We now ask which of 12 films that contain magnesium has a band gap of 4.501 eV, within 0.100 eV, calculating the band gap for one candidate at a time with PBEsol in VASP. Earlier calculations provide the mean nearest-neighbour distance for each of the candidates, and we collect these values in the table that follows.

```json
[
  {"candidate": "MgBi(11-20)", "crystal structure": "WC type", "film": "3.6 Å", "mean nearest-neighbour distance (Å)": 2.9134},
  {"candidate": "MgCd3O4(010)", "crystal structure": "Amm2", "film": "12.9 Å", "mean nearest-neighbour distance (Å)": 2.0561},
  {"candidate": "MgSiO3(100)", "crystal structure": "C2/m", "film": "12.3 Å", "mean nearest-neighbour distance (Å)": 1.7111},
  {"candidate": "Mg3Se2S(010)", "crystal structure": "Cmc2_1", "film": "10.8 Å", "mean nearest-neighbour distance (Å)": 2.4485},
  {"candidate": "Mg3Te2S(11-20)", "crystal structure": "P3m1", "film": "10.9 Å", "mean nearest-neighbour distance (Å)": 2.5782},
  {"candidate": "MgHg2Te3(100)", "crystal structure": "I-4m2", "film": "6.9 Å", "mean nearest-neighbour distance (Å)": 2.7669},
  {"candidate": "MgPb(100)", "crystal structure": "Pmma", "film": "8.0 Å", "mean nearest-neighbour distance (Å)": 3.1705},
  {"candidate": "MgAl2(10-11)", "crystal structure": "P-3m1", "film": "7.6 Å", "mean nearest-neighbour distance (Å)": 2.8339},
  {"candidate": "MgZr3(111)", "crystal structure": "–", "film": "10 Å, Mg at the surface", "mean nearest-neighbour distance (Å)": 2.9989},
  {"candidate": "CaMg2Bi2(11-20)", "crystal structure": "P-3m1", "film": "9.5 Å", "mean nearest-neighbour distance (Å)": 2.9489},
  {"candidate": "MgSb2(010)", "crystal structure": "P2_1/m", "film": "6.1 Å", "mean nearest-neighbour distance (Å)": 2.8738},
  {"candidate": "Mg2Si(111)", "crystal structure": "antifluorite", "film": "11.0 Å", "mean nearest-neighbour distance (Å)": 2.7014}
]
```

Our choice is guided by earlier results for films that contain magnesium, in which a larger mean nearest-neighbour distance mostly went along with a smaller band gap.

The first candidate is Mg3Se2S(010), and the calculation gives a band gap of 2.719 eV.

Since the value is too low, the search turns to a smaller mean nearest-neighbour distance, choosing MgCd3O4(010) (2.0561 Å). It gives 0.551 eV.

Against the rule of thumb, the result for MgCd3O4(010) moved away from the target, so the mean nearest-neighbour distance alone does not settle the matter. We proceed with the next step. As the last result is too low, we pick MgSiO3(100), whose mean nearest-neighbour distance of 1.7111 Å is smaller, and find 4.515 eV.

That falls within the tolerance, so the search ends here with this crystal after three runs.